The aim was to find the biaxial strain in the (001) plane for which the band gap of NaLiIn4Ag2S8 (C2) equals 0.89 eV within 0.01 eV. All runs used PBEsol in the unnamed code. Calculations are available only at the following settings: 0, +1.5, +3 and +4.5 %.

The first setting, 0 %, gives a value of 1.10 eV. Since the initial calculation was performed at the extreme setting and already exceeded the target, the search could continue in one direction only. The setting +1.5 % was examined next and yielded 1.08 eV. The previous change moved the value toward the target without reaching it. Proceeding further, to +3 %, yields 1.00 eV. A straight line through the last two runs reaches the target at about +5.1 %. The nearest available setting, +4.5 %, gives 0.89 eV. This lies within the tolerance of the target value, and the search therefore stops here.

All of the calculations discussed in this section are listed below in the order of execution.

```
strain (%)  band gap (eV)
0                    1.10
1.5                  1.08
3                    1.00
4.5                  0.89
```